At what pressure is the minimum optical phonon frequency of MoS2 (P6_3/mmc) equal to 47.20 cm⁻¹, within 0.70 cm⁻¹? PBE+D3(BJ) calculations in VASP give the answer. Runs are possible only at the following settings: 0, 1.5, 3 and 4.5 GPa.

The search starts at 0 GPa, with a result of 37.02 cm⁻¹. Starting at the extreme setting left a value that is too low. Every remaining setting lies on one side. The next run uses 1.5 GPa and gives 42.66 cm⁻¹. A linear estimate from the last two runs puts the target near 2.7 GPa. The closest setting, 3 GPa, gives 47.25 cm⁻¹. Close enough to the target. Search finished after three runs.